At which pressure does Sr2ZrRuO6 (I4/m) attain a density of 6.10 g/cm³, within a tolerance of 0.01 g/cm³? Calculations with PBEsol in VASP 6.6.1 are used to answer this. Runs can be carried out at 0, 1.5, 3 and 4.5 GPa only.

Starting at 0 GPa, the value obtained is 6.00 g/cm³. At this stage the result is too low. It is known that pressure raises the density. The search therefore moves to 1.5 GPa, where the calculated value is 6.05 g/cm³. From the last two points, a linear estimate puts the target at roughly 3.0 GPa. Using 3 GPa, the nearest available setting, the calculation gives 6.10 g/cm³. This value agrees with the target of 6.10 g/cm³ within the tolerance, so no further run is required.

For reference, all runs described above are summarised below in chronological order.

```
pressure (GPa)	density (g/cm³)
0	6.00
1.5	6.05
3	6.10
```